For CdCl2 (single layer), we look for the biaxial strain in its plane that gives a film height of 2.93 Å within 0.01 Å. The film height is calculated with PW91, using VASP. For this question, the set of allowed settings is fixed: -1, 0, +1 and +2 %.

At 0 %, the first run gives 2.88 Å.

Too low. A single run does not say which way to change the setting, so the next run is at +1 %. It gives 2.84 Å.

A linear estimate from the last two runs puts the target near −1.3 %. We use the closest available setting, −1 %. It gives 2.92 Å.

The result meets the target of 2.93 Å within the tolerance. The search stops here.